## Selecting from crystals that contain sulfur by elastic constant C13

Calculations with MACE-MPA-0 in MACE 0.3.16, one candidate at a time, look for an elastic constant C13 of 83 GPa within 2 GPa among 13 crystals that contain sulfur. From previous calculations, the candidates have the following volumes per atom:

<table>
<tr><th>candidate</th><th>volume per atom (Å³)</th></tr>
<tr><td>ZnSnSeS (R3m)</td><td>28.5</td></tr>
<tr><td>Pb4Te2SeS (P3m1)</td><td>40.2</td></tr>
<tr><td>CaIrSO2 (P4/mmm)</td><td>15.3</td></tr>
<tr><td>Zn3PbS4 (R3m)</td><td>23.2</td></tr>
<tr><td>MgHfCu2S4 (P-3m1)</td><td>21.0</td></tr>
<tr><td>ScCu2PS2 (I4/mmm)</td><td>18.4</td></tr>
<tr><td>ScAl2InS6 (R3)</td><td>19.6</td></tr>
<tr><td>CaMgS2 (R-3m)</td><td>20.5</td></tr>
<tr><td>Y2Se2S (P-6m2)</td><td>30.4</td></tr>
<tr><td>CdSnS3 (R-3)</td><td>22.7</td></tr>
<tr><td>CaRhSO2 (P4/mmm)</td><td>15.7</td></tr>
<tr><td>AlGaAg2S4 (I-4)</td><td>22.0</td></tr>
<tr><td>AlGaAg2S4 (I-42m)</td><td>21.9</td></tr>
</table>

The search is guided by earlier results for crystals that contain sulfur: where the volume per atom is larger, the elastic constant C13 is mostly lower.

Candidate 1 is Pb4Te2SeS, with an elastic constant C13 of 12 GPa. Below the target, so a smaller volume per atom is tried next. ScCu2PS2, at 18.4 Å³, gives 47 GPa. Since the result falls short, the next pick has a smaller volume per atom: CaIrSO2 at 15.3 Å³, yielding 83 GPa. Close enough to 83 GPa, so this is the crystal sought.